**Target elastic constant C12: a search over crystals of space group I4mm that contain oxygen**

The aim is to find, among 11 crystals of space group I4mm that contain oxygen, one with an elastic constant C12 of 86.83 GPa (tolerance 3.00 GPa). Each candidate is calculated in turn with MACE-MPA-0 in MACE.

The mean nearest-neighbour distance of each candidate is known from earlier calculations and listed below.

| candidate | mean nearest-neighbour distance (Å) |
|---|---|
| Ba3HfSnO7 | 2.263 |
| AlBiTeO2 | 2.270 |
| BaSrCa2Sb2O | 2.839 |
| KLaCrO4 | 2.100 |
| ZrHfN2O | 2.047 |
| Rb6PbO5 | 2.536 |
| BaSrRhO4 | 2.193 |
| BaSrIrO4 | 2.190 |
| La3PrCl4O4 | 2.633 |
| Sr3VMoO7 | 2.119 |
| HfNbPb2O6 | 2.119 |

Following earlier results for crystals of space group I4mm that contain oxygen, in which a larger mean nearest-neighbour distance mostly came with a lower elastic constant C12, the choice is made accordingly.

1. Starting with BaSrCa2Sb2O, the elastic constant C12 comes out as 31.43 GPa.
2. Below the target, hence AlBiTeO2 next, whose mean nearest-neighbour distance of 2.270 Å is smaller. Result: 75.17 GPa.
3. Too low. Next is BaSrIrO4, with the smaller mean nearest-neighbour distance of 2.190 Å, giving 83.42 GPa.
4. Since the value is too low, we pick Sr3VMoO7 with its smaller mean nearest-neighbour distance (2.119 Å) and obtain 86.03 GPa.

That is within tolerance. This crystal is the one looked for, and the search ends.